This search examines 11 crystals of space group P6_3mc for a minimum direct gap of 4.54 eV, with a tolerance of 0.10 eV. Each candidate is calculated individually with r2SCAN, using VASP 6.6.1. The geometries were taken from an earlier relaxation with PBEsol.

For all candidates, the mean atomic mass is available in advance, as shown below.

| candidate | mean atomic mass (u) |
|---|---|
| SiGe6O8 | 39.46 |
| SnSiO4 | 35.13 |
| KSnSb | 93.19 |
| TiSiC2 | 24.99 |
| HfSiC2 | 57.65 |
| SiSn6O8 | 57.89 |
| Mg2CdO3 | 34.84 |
| SiGeO4 | 27.45 |
| KMgSb | 61.72 |
| ZnTe | 96.49 |
| TiSiO4 | 23.32 |

In earlier results for crystals of space group P6_3mc, the crystals with a higher mean atomic mass mostly have a smaller minimum direct gap. The search makes use of this.

1. For SiGe6O8, the first candidate, the minimum direct gap comes out as 3.00 eV.
2. Since the result is too low, the search moves to a lower mean atomic mass. The candidate TiSiO4, whose mean atomic mass is 23.32 u, gives 4.59 eV.

Accordingly, this is the crystal sought, and the search is concluded.